## Finding the pressure that gives MnNi (CsCl type) the wanted mean nearest-neighbour distance

For MnNi (CsCl type), I'm looking for the pressure that gives a mean nearest-neighbour distance of 2.489 Å ± 0.003 Å, using PBE in GPAW 26.7.0. The settings we could run are 0, 4, 8 and 16 GPa. Nothing in between was computed.

Starting at 0 GPa gives 2.528 Å. The value so far is too high. Since pressure usually brings the atoms closer together, the next run goes to 4 GPa, which gives 2.507 Å. A linear estimate gives about 7.4 GPa. The closest available setting is 8 GPa, with 2.489 Å. That meets the target of 2.489 Å within the tolerance. The search is finished.